# Finding a crystal with the wanted mean nearest-neighbour distance among crystals of space group P4/mmm

Using optB88-vdW in CP2K, I went through 13 crystals of space group P4/mmm one at a time to find one with a mean nearest-neighbour distance of 2.2070 Å, allowing 0.0500 Å.

I already had the mean atomic mass for all candidates:

| candidate | mean atomic mass (u) |
|---|---|
| WMo3 | 117.9 |
| WMoSe6 | 94.2 |
| WMoO6 | 47.0 |
| CsRbIBr | 106.3 |
| SnPbTe2 | 145.3 |
| TiAlPt2 | 116.3 |
| Mg2TeS | 52.1 |
| CdPtTeSe | 128.5 |
| Sr2TiNbO6 | 41.2 |
| Ti2TaNbC4 | 52.2 |
| WMoS6 | 59.0 |
| Al5AgWMo | 65.3 |
| NaLaPb2O6 | 67.2 |

Earlier results for crystals of space group P4/mmm showed that those with a higher mean atomic mass mostly had a larger mean nearest-neighbour distance, so I used that to guide the choice. My first pick was WMoSe6, with a result of 2.4733 Å. That was too high, so I took a crystal with a lower mean atomic mass next: NaLaPb2O6, with a mean atomic mass of 67.2 u. It gave 2.2963 Å. From a linear estimate based on the last two results, the target corresponded to a mean atomic mass of roughly 53.6 u. The closest remaining candidate was Ti2TaNbC4, at 52.2 u, which gave 2.1880 Å. That matched the target of 2.2070 Å within the tolerance, which made this crystal the answer.